### Band gap of Sr2TiSnO6 (P4mm) as a function of biaxial strain in the (001) plane

For Sr2TiSnO6 (P4mm), the aim is a band gap of 3.03 eV within 0.01 eV, reached by varying the biaxial strain in the (001) plane. The runs use LDA in Quantum ESPRESSO. Runs can be carried out at 0, +0.75, +1.5 and +2.25 %, and at no other setting.

The first run, at 0 %, gives 3.13 eV.

The value from the first run, made at the end of the available range, is too high. The search accordingly moves to the settings that remain on one side, beginning with +1.5 %, which gives 3.03 eV.

With 3.03 eV at +1.5 %, the target of 3.03 eV is reached after two runs.